The shear modulus is to be 13.50 GPa, within 1.00 GPa, for one of 8 crystals that contain magnesium. Candidates are calculated singly with revPBE+D3, using SIESTA 5.4.2. Earlier calculations give the volume per atom of each candidate, listed below.

```
candidate          volume per atom (Å³)
MgZn2Te2Se (P3m1)                28.471
MgSiN2 (I-42d)                   10.722
MgCd2Te2Se (P3m1)                32.036
MgCl2 (R-3m)                     22.517
MgSiAs2 (I-42d)                  23.526
MgF2 (Pbcn)                      11.358
MgHg2Te2Se (P3m1)                32.312
MgBr2 (R-3m)                     26.934
```

Earlier results for crystals that contain magnesium show that those with a larger volume per atom mostly have a lower shear modulus. This guides the choice. The calculation for MgSiN2, taken first, gives 99.78 GPa. The value is too high. Moving to a larger volume per atom, MgCd2Te2Se (32.036 Å³) gives 9.91 GPa. Since the value falls short of the target, we choose a smaller volume per atom: MgZn2Te2Se (28.471 Å³), which gives 14.88 GPa. Hence the search for the target of 13.50 GPa ends after three runs with no match. Both the guiding rule and the results obtained call for a volume per atom between 28.471 Å³ and 32.036 Å³, and none of the candidates still untried meets this. The nearest was MgZn2Te2Se's value of 14.88 GPa.